# Screening crystals of space group Pmn2_1 for a desired mean nearest-neighbour distance

Calculations with PET-OMAD-S in UPET 0.3.1 are used to find, among 10 crystals of space group Pmn2_1, a crystal with a mean nearest-neighbour distance of 2.07 Å, within 0.03 Å. The candidates are treated one at a time. For all candidates, the mean atomic mass is known in advance and is given below.

| candidate | mean atomic mass (u) |
|---|---|
| HfSnO4 | 60.20 |
| Ti2AlPt2As | 97.97 |
| Sc2Ru2SiGe | 65.46 |
| InPd2Ge | 100.07 |
| HfMoO5 | 50.63 |
| Li3AsO4 | 19.97 |
| Li3PO4 | 14.47 |
| Al2NiPt | 76.93 |
| Li3SbO4 | 25.82 |
| Y2Ru2SiGe | 80.11 |

As earlier results for crystals of space group Pmn2_1 show, those with a higher mean atomic mass mostly have a larger mean nearest-neighbour distance as well, and this relationship informs the order in which candidates are examined.

1. The first candidate is Al2NiPt, with a mean nearest-neighbour distance of 2.49 Å.
2. To lower the result, a candidate with a lower mean atomic mass is selected, namely HfMoO5 (50.63 u). It yields 1.88 Å.
3. The straight line defined by the last two results reaches the target at a mean atomic mass of approximately 58.82 u. The next calculation is therefore made for HfSnO4, whose mean atomic mass of 60.20 u is closest, and gives 2.07 Å.

With this result, the crystal sought has been found, the target of 2.07 Å having been met after three runs.